For CaTe (rock salt), we searched for the pressure yielding a density of 4.653 g/cm³ within 0.040 g/cm³, with each run calculated at the PET-MAD-S 1.6 level in UPET. Runs can be carried out only at 0, 2, 4, 6 and 8 GPa, with no intermediate settings.

A first calculation at 2 GPa gives a value of 4.478 g/cm³. It is known that pressure raises the density. As the value reached so far is too low, the search moves to the side this points to, where 6 GPa gives 4.836 g/cm³.

A straight line through the last two runs reaches the target at about 4.0 GPa. The nearest available setting is 4 GPa, which gives 4.664 g/cm³. This agrees with the target of 4.653 g/cm³ within the tolerance, and the search therefore ends here.